### A search over the pressure for a target lattice parameter a in LiZn3B (P6/mmm)

The question here is at which pressure the lattice parameter a of LiZn3B (P6/mmm) reaches 5.174 Å, within 0.020 Å. Calculations with PBE in GPAW 26.7.0 answer it. One thing to be aware of is that the setting cannot be varied freely. Runs are possible at 0, 3, 6, 9 and 12 GPa and at no other values.

Starting at 0 GPa, the value is 5.294 Å. The current result is too high, and pressure usually shortens the lattice parameters. Putting those two together, the next setting to try was 3 GPa. It gave 5.205 Å.

The direction was right and the step too small, so the next run goes further, to 6 GPa, with the result 5.129 Å. Between 3 GPa and 6 GPa there is no setting left to try, and neither result is within the tolerance of the target. The target, 5.174 Å, lies between them. The nearest result is that of 3 GPa, 5.205 Å, and a linear interpolation puts the crossing at about 4.2 GPa.